On the pressure required for a prescribed volume per atom of CaSn2PbO6 (Amm2)

The target is a volume per atom of 13.47 Å³ for CaSn2PbO6 (Amm2), within 0.04 Å³. The corresponding pressure is located by a sequence of SevenNet-l3i5 calculations in SevenNet. Calculations can be carried out only at 0, 2, 4 and 8 GPa.

The initial run is made at 0 GPa and yields 13.66 Å³.

The current value is too high. It is known that pressure lowers the volume per atom. The search therefore moves to 2 GPa, which yields 13.46 Å³.

Since this is within the tolerance, the search terminates here, having required two runs.